For TiSi3C4 (P-4m2), the question is which biaxial strain in the (001) plane gives an elastic constant C11 of 408.9 GPa, to within 4.0 GPa. It is answered with PBEsol calculations in Quantum ESPRESSO. The choice of setting is confined to -2, -1, 0, +1 and +2 %.

The first run, at +2 %, gives 392.1 GPa. The first run used a setting at one end of the available range, and its value was too low. Only settings on one side therefore remain, and the next is 0 %, which gives 431.3 GPa. A linear estimate from the last two runs puts the target near +1.1 %. The closest setting available, +1 %, gives 411.5 GPa. That meets the target of 408.9 GPa within the tolerance, and the search stops after three runs.

All runs described above are listed below in the order in which they were carried out.

```
strain (%),C11 (GPa)
2,392.1
0,431.3
1,411.5
```